## Finding the biaxial strain in the (0001) plane that gives ScGa2InO6 (R3) its wanted band gap

This search asks at which biaxial strain in the (0001) plane ScGa2InO6 (R3) reaches a band gap of 2.78 eV, within 0.02 eV. Quantum ESPRESSO 7.5 with PBE supplies the values. Only the settings -1.5, -0.75, 0, +0.75 and +1.5 % are available for a run, and the search stays within them.

The first run, at 0 %, gives 2.64 eV. The value is too low, but one run cannot tell us the direction. So we try +0.75 % and obtain 2.55 eV.

A linear estimate gives about -1.17 %. Since -1.5 % is the nearest available setting, we run it and get 2.78 eV. This meets the target of 2.78 eV within the tolerance, after three runs in total.